This problem asks for the pressure that brings the minimum direct gap of Sc2AlInN4 (Imma) to 0.83 eV, within 0.01 eV. Each run is a PBEsol calculation in VASP. Calculations can be carried out only at the following settings: 0, 3, 6 and 9 GPa.

The initial calculation at 0 GPa yields 0.94 eV. The first run, at the extreme setting, gave a value that was too high, which leaves only one direction open. The run at 3 GPa comes next and yields 0.90 eV. Taking the last two runs and assuming a straight line, the target is expected near 8.3 GPa. The nearest possible setting is 9 GPa, and it gives 0.83 eV. This is within the tolerance, and the search ends here.